Here the question is which of 13 crystals of space group Pm that contain oxygen reaches a longitudinal speed of sound of 4.8 km/s, within 0.1 km/s. The candidates are calculated with MACE-MPA-0 in MACE, one at a time. Each candidate's mean atomic mass is known in advance. The values are as follows.

\begin{tabular}{lr}
\hline
candidate & mean atomic mass (u) \\
\hline
YGaH2O4 & 28.08 \\
Mg3ZnCd2O6 & 38.26 \\
MgCdO2 & 42.18 \\
MgZn2HgO4 & 52.46 \\
WGeO5 & 48.07 \\
ZrHfTiNbO8 & 44.87 \\
Cs2Y2S3O & 69.48 \\
Ba2Sc4ZrNbO12 & 41.53 \\
MgCdSn2O4 & 54.77 \\
TaNb2SbO10 & 46.32 \\
MgBe3O4 & 14.42 \\
La2LuScO6 & 59.37 \\
Si2SnPbO8 & 42.51 \\
\hline
\end{tabular}

Earlier results for crystals of space group Pm that contain oxygen show that those with a higher mean atomic mass mostly have a lower longitudinal speed of sound, and this guides the choice of candidates. For the first candidate, MgBe3O4, the longitudinal speed of sound is 10.1 km/s. This is above the target. A higher mean atomic mass should help. La2LuScO6 has a mean atomic mass of 59.37 u, and its result is 4.8 km/s. That is close enough to 4.8 km/s, and the search ends with this crystal.